Among 15 crystals that contain calcium, we look for one whose minimum direct gap comes to 1.65 eV, allowing 0.20 eV. The minimum direct gap is obtained with G0W0@PBEsol in VASP, candidate by candidate. The structures used here are those obtained from a preceding relaxation with PBEsol.

The table below lists the mean atomic mass of each candidate, which is already known.

```
candidate         structure  mean atomic mass (u)
Ca2ZnN2              I4/mmm                  34.7
Ca3CdO4                Cmmm                  37.1
Ca3PCl3               Pm-3m                  36.8
CaZrO3     cubic perovskite                  35.9
Ca3BiCl3              Pm-3m                  62.2
Ca2ZrTiO6              P4mm                  31.5
CaSc2Si2               P4mm                  37.2
Ca2ZnAs2             I4/mmm                  59.1
CaCN2                  R-3m                  20.0
Na2CaOF2             P4/mmm                  23.3
Ca2PCl                 P3m1                  36.6
BaCaZr2O6            P4/mmm                  45.6
CaSe              rock salt                  59.5
CaZn2P2               P-3m1                  46.6
CaF2               fluorite                  26.0
```

In the search that follows, one guide is the trend seen earlier for crystals that contain calcium: where the mean atomic mass is higher, the minimum direct gap is mostly smaller.

1. For Ca3CdO4, the first candidate, the calculation gives 4.47 eV.
2. The result lies above the target. The next candidate therefore has a higher mean atomic mass, namely CaZn2P2 at 46.6 u, and gives 1.76 eV.

This crystal is the one sought, and the search ends after two runs.